Control of the minimum direct gap of YScInN3 (I4mm) by biaxial strain in the (100) plane

We searched for the biaxial strain in the (100) plane at which the minimum direct gap of YScInN3 (I4mm) equals 0.518 eV to within 0.010 eV. All runs used PBE as implemented in Quantum ESPRESSO. Only the settings -3, -2, -1 and 0 % can be computed.

The starting point was -2 %, which gave 0.583 eV. The result exceeded the target. A second run at 0 % was needed to see which way to move, and it gave 0.706 eV. A linear estimate from the last two runs places the target near -3.1 %. We used the nearest available setting, -3 %, and obtained 0.512 eV. This lies within the tolerance of the target value. No further runs are needed.